## Search over pressure for a wanted maximum zone-centre phonon frequency without LO shift of HfCoSi (half-Heusler)

Which pressure gives HfCoSi (half-Heusler) a maximum zone-centre phonon frequency without LO shift of 280.4 cm⁻¹ within 2.0 cm⁻¹? Runs with PBEsol in GPAW answer this. The available settings are limited to 0, 3, 6 and 12 GPa.

At 0 GPa: 269.4 cm⁻¹. With the value from the extreme setting too low, the search moves inward to 6 GPa, which gives 290.0 cm⁻¹. The last two runs, joined by a straight line, put the target near 3.2 GPa. At 3 GPa, the closest setting available: 280.0 cm⁻¹. That matches 280.4 cm⁻¹ within tolerance, and the search stops here, after three runs.